Which biaxial strain in the (100) plane gives Ag3Sn (Pmmn) the in-plane stress we want?

Using HSE06 in the unnamed code, I look for the biaxial strain in the (100) plane at which the in-plane stress of Ag3Sn (Pmmn) equals 1.12 GPa, within 0.30 GPa. I can only run the calculations at -2, -1, +1 and +2 %, so the answer must be picked from these settings.

I start at -1 % and get -1.49 GPa. The value so far is too low. Since more stretching needs more tensile stress, I know which side to search on, and I try +2 % next. It gives 2.24 GPa. A straight line through the last two runs reaches the target at about +1.1 %. The nearest setting available is +1 %, and it gives 1.24 GPa. Close enough: the search finishes here, after three runs in total.

The table below lists all the runs I have just described, in the order in which I made them.

```
strain (%)  in-plane stress (GPa)
-1                          -1.49
2                            2.24
1                            1.24
```